The task was to find the biaxial strain in the (0001) plane at which the volume per atom of Ga4C (R-3m) reached 19.59 Å³, within 0.03 Å³. This was answered with calculations using MACE-MPA-0 in MACE. Runs could be carried out only at -1, -0.5, 0, +0.5 and +1 %.

Starting at 0 %, the calculation returned 19.43 Å³. The result was too low, and it is known that stretching a crystal usually gives it more volume. The search therefore moved to +0.5 %, which gave 19.57 Å³. This was within the tolerance, and the search ended there.